This section reports on a search among 13 crystals of space group P-4 for one with a minimum direct gap of 5.1 eV, with a tolerance of 0.1 eV. Each candidate is calculated in turn with PBEsol in VASP.

For each candidate, the mean nearest-neighbour distance has been determined in earlier calculations. These values are as follows.

```
candidate,mean nearest-neighbour distance (Å)
Si3SnO8,1.654
Si3GeO8,1.635
Ta3VS10,2.210
Ti3SnS8,2.273
Sc3In5N8,2.113
Ta3VO10,1.801
TaNb2VO10,1.783
Mg5Cd3S8,2.458
TaNb2BiO10,1.888
Si3SnSe8,2.310
Ti3SnO8,1.813
GaCuSeS,2.316
ZnHgSiSe2S2,2.291
```

For crystals of space group P-4, a larger mean nearest-neighbour distance has mostly been accompanied by a smaller minimum direct gap in earlier results. This relation is used to direct the search. The search started from GaCuSeS, for which the calculated minimum direct gap is 0.5 eV. As the value is too low, the search moved to a smaller mean nearest-neighbour distance, taking Si3SnO8 (1.654 Å). The outcome was 3.9 eV. The result lies below the target. Accordingly, Si3GeO8 was selected, whose mean nearest-neighbour distance of 1.635 Å is smaller. Its calculation yielded 5.2 eV. Si3GeO8, with a result of 5.2 eV, fulfils the target, and the search is complete.